## A crystal with the wanted minimum direct gap among crystals of space group Pm

Target: a minimum direct gap of 0.97 eV, within 0.07 eV, for one of 10 crystals of space group Pm. Calculations are done one at a time with r2SCAN in GPAW 26.7.0. Candidates with their known mean atomic mass:

| candidate | mean atomic mass (u) |
|---|---|
| Zr2HfSiO8 | 43 |
| AlIn3As4 | 84 |
| B2AsP | 32 |
| Ge3Sn3N8 | 49 |
| Mg2ZnCdO4 | 36 |
| AlIn5SbAs5 | 91 |
| Al2GaInSb3As | 85 |
| Mg3Zn2Cd3Se8 | 73 |
| HfGe2N4 | 54 |
| Sn6Pb2Te2Se5S | 113 |

For crystals of space group Pm, earlier results link a higher mean atomic mass with a smaller minimum direct gap in most cases. Candidates are picked with this in mind.

1. Run 1 is AlIn5SbAs5. Result: 0.25 eV.
2. The result is below target. Next comes Mg3Zn2Cd3Se8, whose mean atomic mass is lower at 73 u, and it gives 1.78 eV.
3. The last two results, joined by a straight line, point to a mean atomic mass of about 83 u. Taking AlIn3As4, at 84 u, gives 0.61 eV.

Nothing found. The rule and the results so far put the wanted mean atomic mass between 73 u and 84 u. No candidate left untried lies in that window. Nearest was AlIn3As4, at 0.61 eV.